For AlP (zinc blende), the shear strain between [110] and [001] was sought at which the minimum direct gap equalled 5.074 eV to within 0.007 eV. The minimum direct gap was calculated with PBE0 using PySCF. Before these calculations, the structures were relaxed with PBEsol. No settings other than 0, +0.75, +1.5 and +2.25 % could be used for the runs.

At 0 %, the initial calculation yielded 5.116 eV.

Because the opening run sat at an extreme of the range and its result exceeded the target, the search continued from the one side left open. Setting +0.75 % was tried next and yielded 5.077 eV.

The value was within the tolerance, so the search concluded after two runs.